Among 10 crystals of space group P31m, one is sought whose minimum direct gap is 4.027 eV, within 0.100 eV. Each candidate is calculated in turn, using PBEsol in VASP 6.6.1.

Below, the volume per atom of each candidate is given. All values stem from earlier calculations.

| candidate | volume per atom (Å³) |
|---|---|
| Al3GaB2P6 | 17.09 |
| Be5CdTe6 | 23.78 |
| Zn5CdTe6 | 28.90 |
| Al2GaB3N6 | 8.32 |
| Al3GaB2As6 | 19.48 |
| Mg5ZnO6 | 11.86 |
| Al3GaB2N6 | 8.93 |
| Cs4Au6S5 | 32.22 |
| Mg3SeS2 | 23.67 |
| Ga5InN6 | 11.97 |

For crystals of space group P31m, a larger volume per atom mostly goes with a smaller minimum direct gap. The search uses this as a guide. The first candidate is Zn5CdTe6. Its minimum direct gap comes out as 1.104 eV. This is too low. So the next candidate should have a smaller volume per atom. It is Al2GaB3N6, with a volume per atom of 8.32 Å³. It gives 3.966 eV. This crystal is the one sought. The search took two runs.